**Searching among crystals of space group Cm that contain phosphorus for a crystal with a chosen minimum direct gap**

Calculations at the PBE level in GPAW are used here to find, one by one, which of 11 crystals of space group Cm that contain phosphorus has a minimum direct gap of 1.787 eV, within 0.050 eV. Before these calculations, all structures were relaxed with PBEsol. Below, each candidate is listed with its known mean atomic mass.

| candidate | mean atomic mass (u) |
|---|---|
| Al3Ga2As3P2 | 50.7 |
| Al2In3SbP4 | 64.4 |
| GaB4P5 | 26.8 |
| In7AsP6 | 76.0 |
| Al7AsP6 | 32.1 |
| Ga2In4As3P3 | 76.4 |
| Al3Ga2InP6 | 43.4 |
| AlGa2As2P | 57.9 |
| AlGa2In2P5 | 55.1 |
| Ga5SbAs2P2 | 68.2 |
| Ga5As3P2 | 63.5 |

For crystals of space group Cm that contain phosphorus, earlier results indicate that minimum direct gap mostly falls where mean atomic mass is higher. The search uses this to pick candidates. The search begins with AlGa2In2P5, which gives 1.478 eV. Too low. Next is Al3Ga2InP6, whose mean atomic mass of 43.4 u is lower, with a result of 1.730 eV. Since the result is too low, Al7AsP6 is chosen next for its lower mean atomic mass of 32.1 u, and it gives 1.781 eV. With this result the crystal that was looked for has been found.